### The volume per atom of AlGa3O6 (Cm) as a function of biaxial strain in the (001) plane

The goal is a volume per atom of 10.70 Å³ for AlGa3O6 (Cm), with a tolerance of 0.03 Å³. We vary the biaxial strain in the (001) plane and calculate each case with PBE in VASP. Not every setting can be computed. The runs are limited to 0, +1, +2 and +3 %.

We start at 0 %. The result is 10.60 Å³.

Here the result is too low. Since stretching a crystal usually gives it more volume, we can tell where to look rather than guess. The next run uses +1 %, and it yields 10.75 Å³.

The settings 0 % and +1 % are neighbours, and the target of 10.70 Å³ lies between their results. Neither result is within the tolerance, though. The closest is +1 %, with 10.75 Å³. A straight line between the two results reaches the target at about +0.7 %.